**Matching a target formation energy within a set of crystals that contain magnesium**

We sought, among 15 crystals that contain magnesium, one with a formation energy of -0.5334 eV/atom, within 0.0900 eV/atom. The formation energy was calculated for one candidate at a time, using HSE06 in the unnamed code.

Below, the candidates are listed together with their volume per atom, taken from earlier calculations.

| candidate | structure | volume per atom (Å³) |
|---|---|---|
| BaMgAl3 | I-4m2 | 25.05 |
| Ca3MgC4N8 | R-3m | 13.60 |
| MgCd4Te4Se | R3m | 33.70 |
| MgZnSi2Sb2As2 | C2 | 25.56 |
| MgZrN2 | P3m1 | 12.59 |
| MgTiN2 | P3m1 | 10.78 |
| Mg2V2O7 | C2/m | 12.05 |
| MgHg3Te4 | P-43m | 34.94 |
| MgGaInS4 | R3m | 21.55 |
| MgAg2GeSe4 | I-4 | 26.07 |
| Y3Mg2Al | P-3m1 | 25.94 |
| Mg2AlCuSe4 | I-42m | 24.14 |
| MgP2O6 | C2/m | 11.41 |
| Mg6TeSe5 | C2/m | 21.36 |
| Mg2NiO3 | Immm | 9.19 |

In earlier results for crystals that contain magnesium, those with a larger volume per atom were mostly found to have a higher formation energy, and the candidates were selected accordingly. The first candidate, Mg2V2O7, gives a formation energy of -2.6321 eV/atom. The result falls short of the target. Moving to a larger volume per atom, we calculated MgHg3Te4 (34.94 Å³) and obtained -0.4644 eV/atom. At -0.4644 eV/atom, MgHg3Te4 satisfies the condition.